# Finding a target ionisation energy among films with (110) faces

The aim is to find, among 14 films with (110) faces, one with an ionisation energy of 5.795 eV, to within 0.100 eV. Candidates are calculated one after another with LDA, using CP2K. Before these calculations, the structures had been relaxed with PBEsol.

For each candidate, the band gap is already available from earlier work. The table lists them.

<table>
<tr><th>candidate</th><th>crystal structure</th><th>film</th><th>band gap (eV)</th></tr>
<tr><td>Al2O3(110)</td><td>C2/m</td><td>5.7 Å</td><td>3.9</td></tr>
<tr><td>Si(110)</td><td>C2/m</td><td>10.2 Å, H-capped</td><td>1.4</td></tr>
<tr><td>InAlN2(110)</td><td>I-42d</td><td>10.0 Å</td><td>1.0</td></tr>
<tr><td>AgAsPI(110)</td><td>Pmm2</td><td>5.5 Å</td><td>0.3</td></tr>
<tr><td>GaAlN2(110)</td><td>–</td><td>8 Å, Al at the surface</td><td>0.8</td></tr>
<tr><td>Sc2InN3(110)</td><td>I4/mmm</td><td>4.5 Å</td><td>1.0</td></tr>
<tr><td>NaBS2(110)</td><td>P2_1/c</td><td>8.5 Å</td><td>2.0</td></tr>
<tr><td>La2YCu3O6(110)</td><td>C2/m</td><td>10.8 Å</td><td>2.3</td></tr>
<tr><td>InAs(110)</td><td>zinc blende</td><td>8.6 Å</td><td>0.8</td></tr>
<tr><td>CsBrF(110)</td><td>I4/mmm</td><td>6.1 Å</td><td>2.6</td></tr>
<tr><td>NaTlGeF6(110)</td><td>F-43m</td><td>11.7 Å</td><td>5.1</td></tr>
<tr><td>ZrGeTe4(110)</td><td>Cmc2_1</td><td>11.5 Å</td><td>0.5</td></tr>
<tr><td>ZnS(110)</td><td>zinc blende</td><td>5.7 Å</td><td>2.3</td></tr>
<tr><td>YN(110)</td><td>rock salt</td><td>3.4 Å</td><td>0.9</td></tr>
</table>

Among films with (110) faces, a larger band gap has mostly gone with a higher ionisation energy in earlier results. The search uses this to pick candidates. For Al2O3(110), the first candidate, the result is 7.575 eV. That is above the target, so the next candidate has a smaller band gap: NaBS2(110), at 2.0 eV. It gives 5.185 eV. A linear estimate through the last two points gives a band gap of about 2.5 eV. The remaining crystal closest to that is CsBrF(110), at 2.6 eV. It comes out at 5.726 eV. So this crystal meets the target 5.795 eV, and no further candidates need to be checked.